# Finding the pressure that gives VMoSi3Ge (Amm2) a wanted lattice parameter c

The task in this entry is to find the pressure at which the lattice parameter c of VMoSi3Ge (Amm2) comes to 7.870 Å, with a tolerance of 0.002 Å. I use r2SCAN in GPAW. Calculations can be done at 0, 1.5, 3 and 4.5 GPa and at no other settings.

At 0 GPa the result is 7.886 Å. The value so far is too high. Since pressure usually shortens the lattice parameters, I move to 3 GPa, which gives 7.852 Å. Drawing a straight line through the two latest results, I expect the target at roughly 1.4 GPa. The nearest setting I can use is 1.5 GPa. It gives 7.869 Å. The result falls inside the tolerance, and I stop the search at this point.